## Finding the shear strain ε_xz for a set energy above the undeformed crystal in Ru (hcp)

At which shear strain ε_xz does the energy above the undeformed crystal of Ru (hcp) come to 2.3 meV/atom, within 0.5 meV/atom? Calculations with r2SCAN in the unnamed plane-wave code answer this. Runs are possible at +0.29, +0.57, +0.86, +1.14, +1.43, +1.71 and +2 % only.

Starting at +1.71 %, the calculation gives 9.6 meV/atom. The current value is too high. It is known that the energy rises as the crystal is deformed further. This points the search to +1.43 %, and the run there gives 6.8 meV/atom. The value moved toward the target without reaching it. A run further on, at +1.14 %, gives 4.3 meV/atom. Continuing the same way, the search tries +0.57 %, which yields 1.1 meV/atom. The runs at +0.57 % and +1.14 % enclose the target. A run at +0.86 %, between them, gives 2.4 meV/atom. This result is close enough to 2.3 meV/atom, and the search ends after five runs.